Searching among crystals that contain sodium for a chosen minimum direct gap

Among 10 crystals that contain sodium, I looked for one with a minimum direct gap of 2.0 eV within 0.2 eV, calculating the minimum direct gap with PBE+rVV10L in VASP for one candidate at a time. Before these calculations, I had relaxed all structures with PBEsol.

The candidates and their known mean atomic masses are shown in the table below.

| candidate | structure | mean atomic mass (u) |
|---|---|---|
| NaNbO3 | R3m | 33 |
| Na2ScAgF6 | Fm-3m | 31 |
| NaAuO2 | Cmcm | 63 |
| NaLiI2O6 | Pc | 38 |
| KNaMgF4 | I4mm | 23 |
| NaCuI2O6 | Pc | 44 |
| Na2LiScF6 | Fm-3m | 21 |
| Na2ScInF6 | Fm-3m | 32 |
| NaAgI2O6 | Pc | 48 |
| Na2ScAuF6 | Fm-3m | 40 |

Among crystals that contain sodium, a higher mean atomic mass has in earlier calculations mostly gone together with a smaller minimum direct gap, and I relied on this to choose the next candidate.

I started the search with NaAuO2, whose minimum direct gap came out as 1.6 eV. Since the result is below the target, the next candidate was NaAgI2O6, with a lower mean atomic mass of 48 u. This gave 2.1 eV. This crystal is therefore the one I was looking for.